Here is the search for an effective hole mass of 0.55 mₑ, within 0.05 mₑ, among 9 crystals that contain gallium. The effective hole mass was calculated for one candidate at a time, with SCAN in VASP 6.6.1.

The table below gives the band gap for each candidate, taken from earlier calculations.

| candidate | structure | band gap (eV) |
|---|---|---|
| NaGa2AgTe4 | I-4 | 1.0 |
| Ga2CdS4 | I-4 | 2.7 |
| Al2GaAs3 | I-4m2 | 1.6 |
| Y3Al3Ga2N8 | Pm | 1.7 |
| Ga4InP5 | R3m | 1.5 |
| GaAl3N4 | Cm | 4.1 |
| GaAgHg2S4 | Pmn2_1 | 0.5 |
| YScGa2N4 | I-4 | 2.9 |
| AgGaS2 | I-42d | 1.4 |

I chose candidates with one trend in mind: in earlier results for crystals that contain gallium, those with a larger band gap tend to have a larger effective hole mass.

For Al2GaAs3, the first candidate, the effective hole mass came out as 0.21 mₑ. With the result too low, I turned to Ga2CdS4, which has a larger band gap (2.7 eV), and obtained 0.53 mₑ. So this is the crystal in question, and the search ended after two runs.